From 13 crystals that contain cobalt, a crystal with a longitudinal speed of sound of 5.714 km/s, within 0.070 km/s, is to be found. Candidates are calculated singly with PET-OMat-S in UPET. Known values of the mean atomic mass for all candidates are as follows.

| candidate | mean atomic mass (u) |
|---|---|
| MnFe2Co (P-6m2) | 56 |
| Co2NiPtSi4 (Pmm2) | 60 |
| FeCo8Se4S4 (I4/mmm) | 57 |
| HfCoNi (Imma) | 99 |
| ZrCo6Si5Ge (P6mm) | 51 |
| Co2SeS (P-6m2) | 57 |
| CoCu (P-3m1) | 61 |
| CoNiCuIr (Pmm2) | 93 |
| CoPtSi2 (P4mm) | 78 |
| CoPdSiGe (Pm) | 67 |
| Co2NiPt (I4/mmm) | 93 |
| Mg5Co9P7 (P-6) | 41 |
| Co2NiIr (P2_1/m) | 92 |

For crystals that contain cobalt, earlier calculations indicate that the longitudinal speed of sound is mostly lower where the mean atomic mass is higher. Candidates are selected with this in mind.

1. The search starts with ZrCo6Si5Ge, for which 7.193 km/s is obtained.
2. The result is too high. Co2NiIr, whose mean atomic mass is higher at 92 u, follows and gives 5.197 km/s.
3. From a straight line through the two latest results, a mean atomic mass of about 81 u is expected. Of the remaining crystals, CoPtSi2 (78 u) is nearest, giving 5.328 km/s.
4. Since the value is too low, CoCu is calculated next for its lower mean atomic mass of 61 u. The result is 5.319 km/s.
5. The result for CoCu moved away from the target, against the rule of thumb, so the mean atomic mass is not all that counts. The search is continued. Since the value is too low, MnFe2Co is calculated next for its lower mean atomic mass of 56 u. The result is 6.337 km/s.
6. A linear estimate from the last two results places the target near a mean atomic mass of 59 u. The closest remaining candidate, Co2NiPtSi4 at 60 u, yields 5.726 km/s.

This crystal is therefore the one that was sought, and the search ends.